The search covers 15 crystals of space group R-3m, of which one with a maximum zone-centre phonon frequency without LO shift of 725.93 cm⁻¹, to within 20.00 cm⁻¹, is required. Each candidate is calculated individually with PBEsol in the unnamed plane-wave code.

The candidates, together with their volumes per atom from earlier calculations, are listed below.

```
candidate   volume per atom (Å³)
Ca2N                       23.18
Hf2Ni3S2                   14.22
Ta2Nb3                     17.57
NaRuO2                     10.56
Co3Ir2Si10                 13.55
Ti4NbN5                     9.54
YHfC2                      13.84
K4BrCl3                    31.55
Li5NCl2                    13.31
Sn2SeS3                    23.97
TiCrC2                      8.93
NbAuN2                     13.07
NiAgO2                     11.10
CuBiO2                     17.06
Zr5Al2C3                   16.18
```

The choice is guided by a trend in earlier results for crystals of space group R-3m: those with a larger volume per atom mostly show a lower maximum zone-centre phonon frequency without LO shift. The first calculation, for Li5NCl2, gives a maximum zone-centre phonon frequency without LO shift of 654.37 cm⁻¹. The result lies below the target. A candidate with a smaller volume per atom is therefore selected, namely NiAgO2, at 11.10 Å³, and its calculation yields 564.02 cm⁻¹. The outcome for NiAgO2 runs against the guiding tendency and takes the value further from the target. The volume per atom is therefore an imperfect guide, and the search goes on. To raise the result, the search moves to a smaller volume per atom, selecting TiCrC2 (8.93 Å³). The value obtained is 733.89 cm⁻¹. With this value, the crystal meets the target of 725.93 cm⁻¹ and the search is complete after three runs.